At what strain along [001] under uniaxial stress does the band gap of InP (zinc blende) come to 0.60 eV, within 0.01 eV? The runs below, done with PBEsol in SIESTA 5.4.2, answer this. I should say that runs are possible at 0, +0.8, +1.6 and +2.4 % and at nothing in between.

At 0 %, the first calculation gave 0.62 eV.

The first run was at one end of the available settings, and its result came out too high. That leaves only the settings on one side, so the next run used +0.8 %, which gives 0.59 eV. That meets the target within the tolerance, so there was no need to go further. In all, the search used two runs.